Goal: find the strain along [0001] under uniaxial stress at which LiCrO2 (R-3m) has a minimum optical phonon frequency of 222.8 cm⁻¹, within 2.0 cm⁻¹. We use PBEsol calculations in VASP. Values are available at -1.6, -0.8, 0, +0.8 and +1.6 %. Other settings have no entries.

The first run, at 0 %, gives 229.8 cm⁻¹. This is above the target, and the direction is not yet known. The next run is at -1.6 % and gives 245.0 cm⁻¹. A linear estimate places the target at about +0.74 %. So the next run is at +0.8 %, which gives 222.0 cm⁻¹. The target is met within the tolerance. The search ends after three runs.